Which of 11 crystals of space group Imm2 that contain phosphorus reaches a bulk modulus of 75.9 GPa, to within 6.0 GPa? Candidates are calculated in turn with MACE-MPA-0 in MACE. The following table collects the volume per atom of each candidate from earlier calculations.

| candidate | volume per atom (Å³) |
|---|---|
| Al3BiAsP | 25.0 |
| Ga3BiAsP | 25.4 |
| Ga2B3P5 | 14.6 |
| AlGaInP3 | 22.7 |
| InB2P3 | 15.3 |
| GaIn2As2P | 26.5 |
| In7Sb4P3 | 31.7 |
| In3BiAsP | 31.7 |
| Ga2In3P5 | 24.3 |
| B3PN2 | 8.1 |
| Ta2AsP | 16.5 |

For crystals of space group Imm2 that contain phosphorus, earlier results link a larger volume per atom with a lower bulk modulus in most cases, which indicates where to look next.

The first candidate is In3BiAsP, with a bulk modulus of 48.6 GPa.

The next candidate, GaIn2As2P, has a smaller volume per atom of 26.5 Å³, chosen because the last result was too low. Its result is 59.3 GPa.

A linear estimate from the last two results places the target near a volume per atom of 18.4 Å³. The closest remaining candidate is Ta2AsP (16.5 Å³), which yields 201.6 GPa.

Joining the last two points by a straight line gives about 25.3 Å³ as the volume per atom for the target. Among those left, Ga3BiAsP at 25.4 Å³ is nearest, with a result of 56.0 GPa.

Following a straight line through the two latest results, the target lies at a volume per atom near 24.2 Å³, so Ga2In3P5 (24.3 Å³), the nearest remaining candidate, is tried and gives 72.9 GPa.

The search therefore ends here, with this crystal as the one sought.